We sought the biaxial strain in the (10-10) plane at which the density of Li8SnO6 (R-3) reaches 3.28 g/cm³, within 0.01 g/cm³, using rigid-ion Morse calculations in LAMMPS. Runs are available at -2, -1, 0, +1 and +2 % and at no other settings.

The first run, at 0 %, gives 3.35 g/cm³. Given that stretching a crystal usually lowers its density, and that the value found so far is too high, the search continues at +2 %. The result there is 3.28 g/cm³. This meets the target within the tolerance, and the search is therefore complete.